### Search over thickness of a film with (100) faces for a target ionisation energy in Ga2In3P5 (C2)

The aim is to determine the thickness of a film with (100) faces for which Ga2In3P5 (C2) attains an ionisation energy of 4.730 eV, within a tolerance of 0.010 eV. The calculations are carried out in VASP 6.6.1 with r2SCAN. Calculations are available only at the following settings: 4.5, 9, 13.5 and 18 Å.

A first calculation at 18 Å returns 4.776 eV. At the extreme setting used first, the value was too high. This leaves only the settings on one side to be tried. The run at 9 Å gives 4.734 eV. The result is within the tolerance, so no further run is needed. In total, two runs were made.